Among 13 crystals of two elements, the one with a minimum optical phonon frequency of 49 cm⁻¹, within 5 cm⁻¹, is sought. The minimum optical phonon frequency is calculated for one candidate at a time, with PBE in VASP. Values of volume per atom from earlier calculations are available for all candidates. They are shown here.

| candidate | volume per atom (Å³) |
|---|---|
| TaW2 (P-3m1) | 16.73 |
| Ti3Sn (Cu3Au type) | 18.08 |
| NbAl5 (P6_322) | 16.36 |
| SnO2 (P3_121) | 18.34 |
| TaC (P6_3/mmc) | 13.21 |
| Ir2Sb (antifluorite) | 18.63 |
| Hg2Sn (antifluorite) | 29.76 |
| Cs2Te (antifluorite) | 60.98 |
| Li3Au (Fm-3m) | 15.56 |
| NbMo2 (Fmmm) | 16.46 |
| OsAs2 (Pnnm) | 17.42 |
| LiC (Immm) | 11.75 |
| SiSn (Fmmm) | 29.24 |

For crystals of two elements, earlier results indicate that a larger volume per atom mostly goes with a lower minimum optical phonon frequency. The candidates are chosen with this in mind.

The first choice is TaC, with a result of 171 cm⁻¹. The value is too high. The next candidate, Hg2Sn, has a larger volume per atom (29.76 Å³). For it, 55 cm⁻¹ is obtained. This is too high. So a crystal with a larger volume per atom is taken next: Cs2Te, with 60.98 Å³. It gives 52 cm⁻¹. This is the crystal that was looked for, and the search ends.